The aim of this part of the work was to locate the biaxial strain in the (001) plane for which the mean nearest-neighbour distance of AlGa2As3 (Imm2) equals 2.466 Å within a tolerance of 0.001 Å. The calculations were carried out with PBEsol in VASP. Since runs are possible only at -0.8, 0, +0.8 and +1.6 %, the answer is restricted to these values.

Starting at 0 %, we obtain 2.452 Å. It is known that stretching a crystal usually moves its atoms apart. As the current result was too low, this pointed to +0.8 % as the next setting, and the run there gave 2.459 Å. A straight line through the last two results reaches the target at about +1.60 %. The nearest available setting is +1.6 %, which gives 2.466 Å. This is close enough to the target of 2.466 Å to fall within the tolerance, which ended the search.